Among 14 crystals of space group I4/mmm, we looked for an effective electron mass of 0.270 mₑ, within 0.020 mₑ. The effective electron mass was computed with r2SCAN in VASP 6.6.1 for one candidate at a time.

For each candidate, the minimum direct gap is known from earlier calculations, as shown in the following table.

| candidate | minimum direct gap (eV) |
|---|---|
| Na6SeS2 | 2.914 |
| Al2GaN3 | 4.203 |
| Hf2Pb3O7 | 2.488 |
| RbCuO | 1.534 |
| Cs2Sr2BrCl5 | 5.414 |
| Ca2ZnCl2O2 | 3.655 |
| K2MgI4 | 3.466 |
| Sr3Ga2O6 | 2.481 |
| K5Sr2Bi3 | 0.430 |
| Ca4CBr4 | 0.539 |
| YAl4N5 | 1.172 |
| Li2SiN2 | 2.068 |
| SrLi2Ta2O7 | 3.108 |
| Cs2Pb2BrCl5 | 2.297 |

We guided the choice by a trend seen in earlier results for crystals of space group I4/mmm. Those with a larger minimum direct gap mostly show a larger effective electron mass. Al2GaN3 was calculated first. It gives 0.494 mₑ. The result exceeds the target. Sr3Ga2O6, with its smaller minimum direct gap of 2.481 eV, gives 0.376 mₑ. The linear estimate for the minimum direct gap is 0.934 eV. Among those left, YAl4N5 is closest, at 1.172 eV. Its value is 0.251 mₑ. The result lies within the tolerance. This crystal is the one sought for a target of 0.270 mₑ, found after three runs.